The maximum zone-centre phonon frequency without LO shift of Sb2Te3 (R-3m) is to reach 162 cm⁻¹, within 1 cm⁻¹, by choice of the biaxial strain in the (0001) plane. Runs use PBE+D3(BJ) in VASP. The available settings are limited to -3, -1.5, 0, +1.5 and +3 %.

The first run, at 0 %, gives 167 cm⁻¹. Too high, with no direction known from one run. A second run at +1.5 % yields 162 cm⁻¹. That is close enough to the target, so the search stops here.